## Finding the strain along [100] under uniaxial stress that gives GaInSb2 (P-4m2) the wanted volume per atom

The volume per atom of GaInSb2 (P-4m2) depends on the strain along [100] under uniaxial stress. Target: 33.457 Å³, tolerance 0.030 Å³. Each run is a PET-OMat-S calculation in UPET 0.3.1. The run grid is fixed at -1.6, -0.8, 0, +0.8 and +1.6 %. Points between these settings cannot be run.

Run 1 at 0 % gives 33.218 Å³. The last result was too low. The next step follows because stretching a crystal usually gives it more volume. It is +0.8 %, which gives 33.343 Å³. A linear estimate puts the target near +1.53 %. The run at +1.6 %, the nearest available, gives 33.470 Å³. That meets the target of 33.457 Å³ within the tolerance. No further runs are needed.